Calculations with revTPSS in VASP are used to identify, among 8 sheets that contain selenium, a crystal with an ionisation energy of 5.115 eV, within 0.030 eV. Candidates are taken one at a time. The crystal structures were relaxed beforehand with PBE+D3(BJ), a different method from the one used for these values. The candidates and their band gaps, taken from earlier calculations, are as follows.

```
candidate,form,band gap (eV)
HfSe2,"parallel, Se over a deeper Se",0.45
WSe2,2 layers,1.28
InSe,3 layers,0.97
Zr2Se3S,single layer,0.48
Ga3In3Te2Se4,single layer,1.60
WMoSe4,2 layers,1.14
GeSn2Se6,2 layers,0.32
MoSe2,2 layers,1.10
```

Earlier results for sheets that contain selenium show that a larger band gap mostly goes with a lower ionisation energy. This tendency guided the choice of candidates.

The first calculation, for WSe2, yields an ionisation energy of 4.996 eV. The value falls short of the target. The next candidate therefore has a smaller band gap: WMoSe4, at 1.14 eV, which gives 5.076 eV. By a straight line through the last two points, the target corresponds to a band gap of about 1.07 eV. MoSe2, with 1.10 eV, is the closest of the remaining crystals and gives 5.121 eV. This crystal is therefore the one sought.